The question here is which biaxial strain in the (001) plane brings the density of FeNi (P4/mmm) to 9.15 g/cm³ within 0.01 g/cm³, and we address it with EAM in LAMMPS. Only the settings -2, -1, 0, +1 and +2 % were available for the calculations, and any answer must be drawn from them.

A first calculation at 0 % gives 9.21 g/cm³. The value so far was too high. Because stretching a crystal usually lowers its density, the next run used +1 %, which gave 9.18 g/cm³. A linear estimate from the last two runs points to about +2.0 %, so we run at +2 %, the closest available setting, and obtain 9.15 g/cm³. At +2 %, the value of 9.15 g/cm³ satisfies the target of 9.15 g/cm³, which completes the search in three runs.